**Finding the biaxial strain in the (001) plane that gives FeCoB2 (I-4m2) a target density**

At which biaxial strain in the (001) plane does the density of FeCoB2 (I-4m2) come to 7.202 g/cm³, within 0.010 g/cm³? Calculations with PBE in VASP answer this. Results are available for -2.25, -1.5, -0.75 and 0 %, and nowhere in between.

The first run, at 0 %, gives 7.127 g/cm³. So far the result is too low, and stretching a crystal usually lowers its density. This points to -0.75 % as the next setting. It gives 7.197 g/cm³. That result is close enough to 7.202 g/cm³, and the search stops after two runs.